The aim is the share of Te replaced by Se at which Te (P3_221) has a mean nearest-neighbour distance of 2.918 Å, within 0.020 Å. Runs with PBE+D3(BJ) in VASP are used to find it. Runs are available only at 0, 16.7, 50, 91.7 and 100 %.

The search starts at 16.7 %, which gives 2.796 Å. Too low, but the direction is not yet known, so the next run is at 91.7 %. It gives 2.464 Å. Going the other way, to 0 %, gives 2.917 Å, since the last step was in the wrong direction. The value is close enough to the target, so no further run is needed. The search took three runs.